Screening crystals that contain selenium by minimum direct gap

Among 15 crystals that contain selenium, we looked for one with a minimum direct gap of 0.58 eV, allowing 0.04 eV, and evaluated the candidates one by one with PBE+D3(BJ) in VASP 6.6.1. For each candidate the volume per atom is already known from earlier calculations:

| candidate | volume per atom (Å³) |
|---|---|
| Ga4In4Se5S3 (P3m1) | 25.712 |
| In8TeSe4S3 (P3m1) | 28.958 |
| W4TeSe7 (Cm) | 20.442 |
| MgAl2Se2S2 (R-3m) | 22.074 |
| Bi3SbTe5Se (Pm) | 32.236 |
| Ga3In5Se5S3 (Pm) | 26.403 |
| BiSbTe2Se (R3m) | 30.703 |
| ReSeS (P-1) | 19.007 |
| ZrPtSe2S2 (Pm) | 20.915 |
| Mo3Te2Se3S (Cm) | 21.069 |
| InBiSe3 (P2_1/m) | 26.623 |
| Zr5SeS9 (P3m1) | 22.049 |
| Sb2Se3 (Pnma) | 26.346 |
| Mo2SeS3 (P2/m) | 17.885 |
| Cd3HgSe4 (Pm) | 28.896 |

For crystals that contain selenium, earlier results show a smaller minimum direct gap mostly where the volume per atom is larger, so this trend guides the search.

Starting with W4TeSe7, we obtain 1.11 eV.

The result exceeds the target, so the next choice was Ga4In4Se5S3, with its larger volume per atom of 25.712 Å³. It gives 0.60 eV.

The result falls within the tolerance, so this is the crystal the search was looking for.